Which shear strain between [010] and [001] gives MgZnSi2N4 (Pc) a minimum direct gap of 3.849 eV, within 0.005 eV, is determined here by calculations with PBE+D4 in CP2K. The structures used here had been relaxed beforehand with PBE. Runs could be performed at 0, +1.8, +3.6 and +5.4 % and at no other settings.

At 0 %, the first run yields 3.864 eV.

With the first run placed at the extreme end of the range and its result too high, the search could only move in one direction. +1.8 % was therefore tried next, giving 3.851 eV.

Since this is within the tolerance of the target value, the search was complete after two runs.